## MgCdSe2 (R3m): choosing the biaxial strain in the (10-10) plane to reach a given volume per atom

This section determines the biaxial strain in the (10-10) plane at which MgCdSe2 (R3m) has a volume per atom of 26.95 Å³, to within 0.02 Å³, using PBEsol calculations in SIESTA. Only a fixed set of settings could be run, namely -1, -0.5, 0, +0.5 and +1 %.

At 0 %, the first calculation yielded 27.20 Å³. The last result was too high, and because stretching a crystal usually gives it more volume, the following run used -0.5 %. It returned 27.08 Å³. The last two runs, joined by a straight line, point to about -1.04 %. I therefore calculated at -1 % and obtained 26.96 Å³. This falls within the tolerance, and the search was complete.

For reference, every run mentioned in this article appears in the table below, in the sequence in which it was made.

| strain (%) | volume per atom (Å³) |
|---|---|
| 0 | 27.20 |
| -0.5 | 27.08 |
| -1 | 26.96 |